Question: which biaxial strain in its plane gives GeSe (single layer) a minimum optical phonon frequency of 69.30 cm⁻¹, to within 0.60 cm⁻¹? Runs with VASP 6.6.1 at the PBEsol level settle it. The calculations are limited to -2, -1, 0, +1 and +2 %.

First result: 71.31 cm⁻¹, at 0 %. That is too high, and one run does not show which way to go, so a second run follows at −2 %. It gives 74.40 cm⁻¹. A linear estimate from the last two runs puts the target at about +1.3 %, so we run the closest setting, +1 %, and get 68.92 cm⁻¹. This lies close enough to the target of 69.30 cm⁻¹, and the search is complete after three runs.